**Tuning the maximum zone-centre phonon frequency without LO shift of Ti (hcp) by pressure**

At what pressure is the maximum zone-centre phonon frequency without LO shift of Ti (hcp) equal to 196.1 cm⁻¹, within 3.0 cm⁻¹? We answer with PBEsol runs in VASP. The available settings are limited to 0, 3, 6, 9 and 12 GPa.

The first run, at 3 GPa, gives 210.3 cm⁻¹.

The value is above the target, but one point gives no direction. A second run at 6 GPa gives 224.9 cm⁻¹.

A straight line through the last two runs reaches the target at about 0.1 GPa. The nearest available setting is 0 GPa, which gives 194.3 cm⁻¹.

This is within the tolerance, and the search stops here, after three runs.